I look among 15 films with (11-20) faces for one with an electron affinity of 2.082 eV within 0.070 eV, calculating each candidate in turn with PBE in ABINIT 10.8.3.

The table gives the band gap of each candidate, taken from earlier calculations.

```
candidate	crystal structure	film	band gap (eV)
SiSnC2(11-20)	R3m	6.7 Å	0.4
Al2Ga3As3P2(11-20)	R3m	6.0 Å	0.4
LaBiS3(11-20)	P3m1	6.9 Å	2.0
AlH3(11-20)	R-3c	4.5 Å	3.0
Al2Ga3P5(11-20)	R3m	5.8 Å	0.5
InBP2(11-20)	R3m	7.4 Å	0.6
BaSnF6(11-20)	R-3	11.4 Å	5.0
Al5AsP4(11-20)	R3m	7.8 Å	1.3
Al2CO(11-20)	P-6m2	5.2 Å	1.7
Si5Sn(11-20)	P3m1	8.0 Å, H-capped	1.2
BaCeO2F2(11-20)	R3m	4.1 Å	2.1
AlB2AsP2(11-20)	P3m1	3.5 Å	1.4
YBiO3(11-20)	P3m1	3.8 Å	3.3
In2AsP(11-20)	P3m1	8.6 Å	1.2
AlGa2B2P5(11-20)	R3m	3.6 Å	1.4
```

In earlier results for films with (11-20) faces, the electron affinity mostly falls as the band gap rises, so a larger band gap points to a smaller electron affinity. I picked candidates on that basis.

Al2CO(11-20) comes first, and its electron affinity is 3.086 eV.

To bring the value down, I pick YBiO3(11-20), with a larger band gap (3.3 eV), and get 2.096 eV.

So this crystal is the one I was looking for, found after two runs.